Using PBEsol in GPAW 26.7.0, we look for the biaxial strain in the (001) plane that brings the band gap of SiGe (I-4m2) to 0.381 eV, within 0.009 eV. The runs can only be made at the following settings: -2.4, -1.6, -0.8 and 0 %.

At -2.4 %, the first run gives a value of 0.156 eV. The first run was made at an extreme setting, and the result was below the target. This leaves settings on one side only. We therefore try -1.6 % next and obtain 0.256 eV. Following a straight line through the last two points, the target should lie near -0.60 %. So the next run is at -0.8 %, the closest setting, and gives 0.353 eV. Since the last step fell short of the target, we go on to 0 %. The result is 0.376 eV. With this result close enough to 0.381 eV, the search ends after four runs.